**Matching a target maximum atomic spin moment within crystals that contain tin**

A maximum atomic spin moment of 7.00 μB, within 0.20 μB, is sought among 14 crystals that contain tin. The maximum atomic spin moment of each candidate is obtained separately from a PBE+U calculation in VASP.

The table below lists the volume per atom for each candidate, taken from earlier calculations.

| candidate | structure | volume per atom (Å³) |
|---|---|---|
| KCrSnO4 | Cc | 18.3 |
| Eu2Pd5Sn4 | Cmce | 23.5 |
| CsNiSnF7 | Cmcm | 15.5 |
| CoSnAs6O18 | P1 | 16.8 |
| MnSn2Pb2O8 | P2_1/m | 15.6 |
| Gd10CoSnSb4 | I422 | 28.0 |
| CaMn2SnO6 | Amm2 | 11.6 |
| EuCo4Sn6 | I-42m | 19.7 |
| Li4Co3Sn5O16 | Cm | 11.5 |
| GdMgSn | Pnma | 26.1 |
| GdCoSn | Pnma | 20.6 |
| NiSn2B2O6 | P2_1/c | 13.2 |
| LaVSn2O7 | Cmme | 13.4 |
| K2Mn2Sn2O7 | P-31m | 15.3 |

Earlier results for crystals that contain tin point to a tendency for the maximum atomic spin moment to be larger when the volume per atom is larger, and the search makes use of this.

The search opens with CaMn2SnO6, for which the result is 3.76 μB. As the result is too low, the search moves to a larger volume per atom and takes EuCo4Sn6 (19.7 Å³), which comes out at 6.72 μB. A linear estimate through the previous two points places the target at a volume per atom near 20.5 Å³. Of the untried candidates, GdCoSn with 20.6 Å³ lies closest and comes out at 6.95 μB. With this the result falls inside the tolerance, which identifies the crystal that was looked for.